## Data on GeSn3O8 (C2/m): minimum direct gap versus biaxial strain in the (001) plane

This section follows a search for the biaxial strain in the (001) plane that brings the minimum direct gap of GeSn3O8 (C2/m) to 2.254 eV, with a tolerance of 0.040 eV, based on HSE06@PBE runs in GPAW 26.7.0. The geometries were taken from an earlier relaxation with PBEsol. Runs are available at -3, -1.5, 0, +1.5 and +3 % and at no other settings, which means the setting in question can only be one of these.

The initial run is made at -3 % and gives 3.159 eV. The first run sat at one end of the available settings, and its value came out too high. That left settings on one side only, so the search moved to 0 %, which gave 2.704 eV. A straight line through the last two runs reaches the target at about +3.0 %, so the nearest available setting, +3 %, is taken next and gives 2.262 eV. Since the value is within the tolerance, the search ends at this run, having used three runs in total.

Taken together, the runs described above are summarized below in the order of their execution.

```
strain (%)  minimum direct gap (eV)
-3                            3.159
0                             2.704
3                             2.262
```